Which share of S replaced by Se brings the band gap of MgHgS2 (R3m) to 0.64 eV? We accept anything within 0.02 eV. To find out, we run PBE in Quantum ESPRESSO. There are runs at 0, 16.7, 83.3 and 100 %. Those are the only settings we can use.

First try: 83.3 %. That gives 0.29 eV. This falls short. One run cannot show the direction, so we check 100 %. It gives 0.19 eV.

The last two runs define a straight line. That line reaches the target around 25 %. So we go to 16.7 %, which gives 0.63 eV. This is close enough to 0.64 eV. We are done, after three runs.